To find the biaxial strain in the (100) plane at which Ta2Si (I4/mcm) has a mean nearest-neighbour distance of 2.557 Å (within 0.002 Å), I did a series of LDA runs with the unnamed plane-wave code. Bear in mind that the only settings available for runs are -1, 0, +1 and +2 %.

Starting at 0 %, I obtained 2.570 Å.

Because stretching a crystal usually moves its atoms apart, a value that is too high tells you which side of the range to search. I therefore went to -1 % and got 2.556 Å.

That falls within the tolerance, so no further runs were needed.